The question for MgCN2 (R-3m) is this: at which share of Mg replaced by Zn does its volume per atom come to 10.824 Å³, within 0.010 Å³? Calculations with r2SCAN in the unnamed plane-wave code will tell us. The only settings at which we can run the calculation are 0, 25, 50, 75 and 100 %.

Starting at 25 %, we obtain 10.790 Å³.

That lies below the target. With only one run we do not yet know which way to move, so we add a run at 75 %, which yields 10.656 Å³.

Since the last step took us away from the target, we try 0 %, on the opposite side, where the calculation gives 10.861 Å³.

Between the neighbouring settings 0 % and 25 % the result passes through the target of 10.824 Å³, but neither of them lands within the tolerance. The best we can offer is 25 %, at 10.790 Å³. A straight line through the two results suggests that the target corresponds to roughly 13 %.